At what biaxial strain in the (0001) plane does the electron mean free path at 300 K of Ru (hcp) reach 7.26 nm, to within 0.07 nm? We answer this with calculations using r2SCAN in the unnamed code. The set of available settings is limited to 0, +1, +2 and +3 %.

At +1 %, the first calculation gives 8.18 nm. Since the value is too high and one run cannot indicate the direction, we try +3 % next. This gives 7.25 nm. As this falls within the tolerance, we stop the search, having made two runs in total. Interpolated between the runs, the value of exactly 7.26 nm lies at about +2.98 %.